Using SevenNet-l3i5 in SevenNet, we calculate the density of 14 crystals of space group Amm2 that contain oxygen one after another until one reaches 7.5 g/cm³ within 0.2 g/cm³. Each candidate's mean atomic mass, known in advance, appears in the table below.

```
candidate	mean atomic mass (u)
ZrHfPb2O6	78.0
KScHf2O6	53.7
Ba3ZrSnPbO9	64.9
GeSnO3	47.9
Zr3SiO8	35.8
MgZnCd2S2O2	51.3
Zn3CdS3O	52.6
BaCaSn2O6	51.1
CaTi2PbSO5	45.5
Ba2Ti4SnPbO12	49.2
Zr2TiPb3O9	66.4
ZrHf3O8	62.9
ScTaPb2O6	73.6
K3Ta2NbB2O12	39.3
```

For crystals of space group Amm2 that contain oxygen, earlier results link a higher mean atomic mass to a higher density in most cases, which directs the search. The search begins with MgZnCd2S2O2, which yields 4.3 g/cm³. To bring the value up, we select ScTaPb2O6, whose mean atomic mass of 73.6 u is higher, and obtain 8.6 g/cm³. A linear estimate from the last two points suggests a mean atomic mass near 67.9 u. The closest remaining candidate is Zr2TiPb3O9, at 66.4 u, giving 7.6 g/cm³. The result identifies this crystal as the one sought.